Screening of crystals that contain osmium for a target volume per atom

Among 13 crystals that contain osmium, a crystal with a volume per atom of 9.03 Å³, within 0.40 Å³, is sought. Candidates are calculated one after the other with r2SCAN in the unnamed code. For all candidates, the mean atomic mass is known in advance. The values are given in the following table.

```
candidate  structure  mean atomic mass (u)
SrMgOsO4        I4mm                 52.31
Al2Os         I4/mmm                 81.40
Rh3OsB8         Amm2                 48.79
OsSi       CsCl type                109.16
YOs2Si2       I4/mmm                105.11
Al4FeOs       Pmc2_1                 59.00
Ba2InOsO6      Fm-3m                 67.57
SrMnOsO4        I4mm                 56.68
OsPb           P2_13                198.71
Na2OsBr6       Fm-3m                 79.51
OsSi           P2_13                109.16
Nb3Os          Pm-3n                117.24
Ru3OsB8         Amm2                 48.33
```

Among crystals that contain osmium, a higher mean atomic mass has mostly been found together with a larger volume per atom in earlier results. The choice of the next candidate is guided by this.

A first calculation was made for Al2Os, giving 13.80 Å³.

The last result lies above the target, which points to a crystal with a lower mean atomic mass. Ru3OsB8, at 48.33 u, produces 9.01 Å³.

The target of 9.03 Å³ is met by this crystal, so the search is ended here.